The search is for a crystal among 9 crystals of three elements whose effective hole mass is 0.812 mₑ, within 0.080 mₑ. Candidates are calculated one at a time with PBEsol in VASP.

The minimum direct gap of every candidate is known from previous calculations and is collected in the following table.

\begin{tabular}{lrr}
\hline
candidate & structure & minimum direct gap (eV) \\
\hline
YGaN2 & R3m & 1.409 \\
BeCd3O4 & I-42m & 0.378 \\
Al2MoO6 & P-31m & 2.195 \\
MgZn4Se5 & R3m & 1.336 \\
TiSnO3 & P2\_1/m & 2.070 \\
AlIn5P6 & Cm & 0.896 \\
TiSnO3 & cubic perovskite & 1.016 \\
Zr3HfO8 & Pm & 4.349 \\
Ta3SbO10 & P4mm & 1.621 \\
\hline
\end{tabular}

Since earlier results for crystals of three elements mostly pair a larger minimum direct gap with a larger effective hole mass, the candidates are chosen accordingly.

MgZn4Se5 is taken first, with a result of 0.263 mₑ.

The value falls short of the target, so the search moves to a larger minimum direct gap, taking Al2MoO6 (2.195 eV). Its result is 0.765 mₑ.

With this result the search is complete after two runs, and this crystal is the one sought.